Sought: one of 12 crystals that contain magnesium with a volume per atom of 23.62 Å³, within 0.90 Å³. Candidates are calculated one at a time with PBE in VASP. The mean atomic mass of each candidate is already known:

| candidate | structure | mean atomic mass (u) |
|---|---|---|
| MgZr2N | P-1 | 55 |
| Mg3C | Cu3Au type | 21 |
| MgTl2S2 | I4/mmm | 99 |
| Mg3ZrN2 | P4/mmm | 32 |
| Ba3MgCd | Pm-3m | 110 |
| DyMgSb3 | cubic perovskite | 110 |
| Mg3S2 | P4/mmm | 27 |
| MgTl2O2 | P-3m1 | 93 |
| MgSn6N | P4/mmm | 94 |
| Mg2ZnS3 | P2_1 | 35 |
| K2MgGaC6N6 | Fm-3m | 21 |
| MgB2 | I4/mmm | 15 |

Earlier results for crystals that contain magnesium show that a higher mean atomic mass mostly goes with a larger volume per atom. This guides the choice of candidates. Starting with MgB2 gives a volume per atom of 10.62 Å³. The value falls short of the target, so the next candidate has a higher mean atomic mass. MgZr2N, at 55 u, gives 18.01 Å³. The last two results, joined by a straight line, suggest a mean atomic mass of about 85 u. The nearest candidate still available is MgTl2O2 at 93 u. It gives 19.01 Å³. The result lies below the target, so DyMgSb3 is tried next, as its mean atomic mass is higher (110 u). It gives 38.09 Å³. Drawing a straight line through the two most recent results points to a mean atomic mass of roughly 97 u. Among the candidates left, MgTl2S2 lies closest, at 99 u, and its calculation returned 26.43 Å³. Following a linear estimate, the target should lie at a mean atomic mass of about 96 u. No remaining crystal is closer to this than MgSn6N, at 94 u. Its result is 24.09 Å³. This is within the tolerance, and the search stops at this crystal after six runs.